## The band gap of crystals of space group I-42d: a screening

Which of 9 crystals of space group I-42d has a band gap of 4.28 eV, within 0.07 eV? We calculate the band gap with PBEsol in GPAW 26.7.0, one candidate at a time. The table below lists the mean atomic mass of each candidate, which is already known:

| candidate | mean atomic mass (u) |
|---|---|
| In2AsN | 80 |
| AlAgS2 | 50 |
| SiPbAs2 | 96 |
| BaGeH2O4 | 34 |
| AlAgTe2 | 98 |
| GaInAs2 | 84 |
| AlAgSe2 | 73 |
| BeGeP2 | 36 |
| AlAuS2 | 72 |

To choose among the candidates, the search uses what earlier results show for crystals of space group I-42d, namely that a higher mean atomic mass mostly comes with a smaller band gap. The search starts with AlAuS2, whose band gap comes out as 0.74 eV. The value falls short, so the search moves to a lower mean atomic mass. BeGeP2, at 36 u, returns 0.75 eV. This is too low, so the next candidate has a lower mean atomic mass: BaGeH2O4, with 34 u. It gives 4.32 eV. That matches the target of 4.28 eV, and the search stops after three runs.